**Search over biaxial strain in the (001) plane for the maximum zone-centre phonon frequency without LO shift of SiC (zinc blende)**

Search over biaxial strain in the (001) plane for SiC (zinc blende). Target maximum zone-centre phonon frequency without LO shift: 773.7 cm⁻¹ ± 1.0 cm⁻¹. Method PBEsol, program VASP 6.6.1. Runs are possible only at 0, +0.5, +1 and +1.5 %.

The starting run, at 0 %, yields 786.2 cm⁻¹. Run one sat at the edge of the available settings and came out too high. With one side left to search, +0.5 % is next. Result: 781.2 cm⁻¹. Continuing past the last setting, +1 % gives 775.9 cm⁻¹. Moving further in the same direction, to +1.5 %: 770.4 cm⁻¹. The search ends without a match. The target of 773.7 cm⁻¹ falls between the results for +1 % and +1.5 %, two neighbouring settings, and both miss the tolerance. +1 % comes closest, with 775.9 cm⁻¹. Linear interpolation puts the target near +1.20 %.